Minimum direct gap among crystals that contain potassium

In this part we want to find which of 16 crystals that contain potassium has a minimum direct gap of 2.024 eV, within 0.200 eV. The minimum direct gap is calculated for one candidate at a time with PBEsol in FLEUR MaX-R8.1. We already have the mean atomic mass for all candidates. It is given in the following table.

```json
[
  {"candidate": "KScTe2", "structure": "R-3m", "mean atomic mass (u)": 84.81},
  {"candidate": "KNaTe", "structure": "Pnma", "mean atomic mass (u)": 63.23},
  {"candidate": "KAlAgF5", "structure": "Pmmm", "mean atomic mass (u)": 33.62},
  {"candidate": "KYTe2", "structure": "R-3m", "mean atomic mass (u)": 95.80},
  {"candidate": "KSbF6", "structure": "Fm-3m", "mean atomic mass (u)": 34.36},
  {"candidate": "K2ZnO2", "structure": "Immm", "mean atomic mass (u)": 35.11},
  {"candidate": "KBaNbSnO6", "structure": "F-43m", "mean atomic mass (u)": 48.40},
  {"candidate": "K3AuO", "structure": "Pm-3m", "mean atomic mass (u)": 66.05},
  {"candidate": "K2CdH4", "structure": "I4/mmm", "mean atomic mass (u)": 27.81},
  {"candidate": "KMgBi", "structure": "P4/nmm", "mean atomic mass (u)": 90.79},
  {"candidate": "KNbO3", "structure": "R3m", "mean atomic mass (u)": 36.00},
  {"candidate": "KInSe2", "structure": "I4/mcm", "mean atomic mass (u)": 77.97},
  {"candidate": "KInSe2", "structure": "R-3m", "mean atomic mass (u)": 77.97},
  {"candidate": "KMgF3", "structure": "cubic perovskite", "mean atomic mass (u)": 24.08},
  {"candidate": "KMnSb", "structure": "P4/nmm", "mean atomic mass (u)": 71.93},
  {"candidate": "K2NaAs", "structure": "P6_3/mmc", "mean atomic mass (u)": 44.03}
]
```

Earlier results for crystals that contain potassium show that those with a higher mean atomic mass mostly have a smaller minimum direct gap. We used this to guide which candidate to try. For KAlAgF5, our first candidate, we get a minimum direct gap of 3.200 eV. The value is above the target, so we picked KBaNbSnO6, which has a higher mean atomic mass (48.40 u). Its result is 3.243 eV. This goes against the rule of thumb: KBaNbSnO6 takes us further from the target. Clearly the mean atomic mass does not decide everything, so we continued. To bring the value down toward the target, we try KNaTe, with a higher mean atomic mass of 63.23 u. The result is 2.002 eV. This matches 2.024 eV within the tolerance, so the search is over.